### Locating a target density within crystals of two elements

Among 13 crystals of two elements, one with a density of 5.757 g/cm³, within 0.500 g/cm³, is sought. The density is calculated for one candidate at a time at the LDA level with VASP 6.6.1. For every candidate, the mean atomic mass is already available and is listed below.

| candidate | structure | mean atomic mass (u) |
|---|---|---|
| AgPt | P4/mmm | 151.48 |
| Si3N4 | I-43d | 20.04 |
| PtBi | NiAs type | 202.03 |
| FeO | I-4m2 | 35.92 |
| IrRu | P4/mmm | 146.64 |
| IrRu | R-3m | 146.64 |
| Ag3Bi | P-6m2 | 133.15 |
| InAg3 | Cu3Au type | 109.61 |
| In2O3 | R-3 | 55.53 |
| AgAu | WC type | 152.42 |
| PtMo | Pmma | 145.52 |
| Ge3As4 | P-43m | 73.94 |
| Ag3Sn | Cu3Au type | 110.58 |

The choice of candidates is guided by earlier results for crystals of two elements, in which those with a higher mean atomic mass mostly show a higher density.

The first candidate, PtMo, yields a density of 16.436 g/cm³.

A lower mean atomic mass is sought next because the value is too high, and FeO, with a mean atomic mass of 35.92 u, gives 5.863 g/cm³.

With this value, the target of 5.757 g/cm³ is reached, and this crystal was taken as the answer after two runs.